Which pressure brings the lattice parameter c of Sr2HfSnO6 (C2/m) to 5.6839 Å, within 0.0050 Å? Calculations with PBEsol, done in GPAW, settle this. The available settings are 0, 4, 8 and 12 GPa. No other setting can be run.

At 0 GPa, the first run gives 5.7725 Å. The value is too high. We know that pressure usually shortens the lattice parameters. So we move to 8 GPa. The result is 5.7072 Å. From the last two runs, a straight line puts the target at about 10.9 GPa. At 12 GPa, the closest setting, the run gives 5.6804 Å. The result is close enough to the target. No further run is needed.